### The strain along [100] under uniaxial stress at which FeCoNiPd (Pmmm) reaches a set mean nearest-neighbour distance

The target is a mean nearest-neighbour distance of 2.569 Å for FeCoNiPd (Pmmm), with a tolerance of 0.001 Å. The setting varied is the strain along [100] under uniaxial stress. Each run uses EAM in LAMMPS. Calculations are available only at -3, -2, -1 and 0 %.

The first run is at 0 %. It gives 2.590 Å.

A result that is too high calls for a change of setting. The change is chosen because stretching a crystal usually moves its atoms apart. −1 % is taken next. It yields 2.583 Å.

By a straight line through the last two results, the target lies at about −3.0 %. Of the available settings, −3 % is nearest. It yields 2.569 Å.

This value is close enough to the target. The search is complete.